This part of the data set asks which of 10 films with (110) faces has an ionisation energy of 6.02 eV, within 0.07 eV. The ionisation energy is calculated for one candidate at a time with PBEsol in the unnamed plane-wave code.

Earlier calculations give the mean nearest-neighbour distance for every candidate, as shown in the following table.

```json
[
  {"candidate": "Ba2YNbO6(110)", "crystal structure": "Fm-3m", "film": "6.0 Å", "mean nearest-neighbour distance (Å)": 2.10},
  {"candidate": "GeO2(110)", "crystal structure": "rutile", "film": "15.7 Å", "mean nearest-neighbour distance (Å)": 1.86},
  {"candidate": "Ba3ZnN2O(110)", "crystal structure": "P4/mmm", "film": "5.7 Å", "mean nearest-neighbour distance (Å)": 2.22},
  {"candidate": "BeSnP2(110)", "crystal structure": "I-42d", "film": "5.7 Å", "mean nearest-neighbour distance (Å)": 2.22},
  {"candidate": "CuBSe2(110)", "crystal structure": "I-42d", "film": "9.3 Å", "mean nearest-neighbour distance (Å)": 2.10},
  {"candidate": "TaCrO4(110)", "crystal structure": "I4_1md", "film": "7.0 Å", "mean nearest-neighbour distance (Å)": 1.90},
  {"candidate": "La2SeNF(110)", "crystal structure": "C2/m", "film": "15.1 Å", "mean nearest-neighbour distance (Å)": 2.44},
  {"candidate": "AlAs(110)", "crystal structure": "–", "film": "14 Å, As at the surface", "mean nearest-neighbour distance (Å)": 2.44},
  {"candidate": "GaN(110)", "crystal structure": "zinc blende", "film": "4.9 Å", "mean nearest-neighbour distance (Å)": 1.87},
  {"candidate": "Cd2Ge2As3N(110)", "crystal structure": "–", "film": "8 Å, N at the surface", "mean nearest-neighbour distance (Å)": 2.21}
]
```

Among films with (110) faces, earlier results suggest that the ionisation energy mostly falls as the mean nearest-neighbour distance rises. The search uses this to choose the next candidate.

For the first candidate, BeSnP2(110), the calculation gives 5.32 eV.

That is below the target. The next candidate therefore has a smaller mean nearest-neighbour distance: Ba2YNbO6(110), at 2.10 Å, which gives 5.03 eV.

With Ba2YNbO6(110), the result went the wrong way. This shows that the mean nearest-neighbour distance is not the only factor, and the search continues from here. To bring the result up, the search picks a crystal with a smaller mean nearest-neighbour distance: TaCrO4(110) (1.90 Å). It gives 6.02 eV.

With this result the search is complete. It took three runs in total.